Finding the biaxial strain in the (001) plane at which HfNb2Pb3O9 (Cmmm) reaches a target in-plane stress

At which biaxial strain in the (001) plane does the in-plane stress of HfNb2Pb3O9 (Cmmm) reach 3.567 GPa, within 0.400 GPa? This question is answered by calculations with WC in SIESTA 5.4.2. Calculations can be carried out only at the following settings: -1, -0.5, +0.5 and +1 %.

The first run, at +0.5 %, gives 1.888 GPa. It is known that more stretching needs more tensile stress. With the present value too low, the search therefore continues with +1 %, and the result is 3.692 GPa. Since this is within the tolerance, the search is complete.